For Al4Te2SeS (P3m1), the biaxial strain in the (0001) plane that brings the density to 3.664 g/cm³ within 0.020 g/cm³ was sought through calculations with PBE+D3(BJ) in VASP 6.6.1. The settings available for the runs are limited to -3, -1.5, 0, +1.5 and +3 %.

The search was begun at 0 %, where 3.701 g/cm³ was obtained. The result up to this point was too high. This, together with the fact that stretching a crystal usually lowers its density, led to +1.5 % being calculated next, and 3.625 g/cm³ was obtained. Between 0 % and +1.5 %, two neighbouring settings, the target of 3.664 g/cm³ is passed, but neither result lies within the tolerance. The nearer one belongs to 0 % and amounts to 3.701 g/cm³. On a straight line between the two, the target would be reached at about +0.7 %.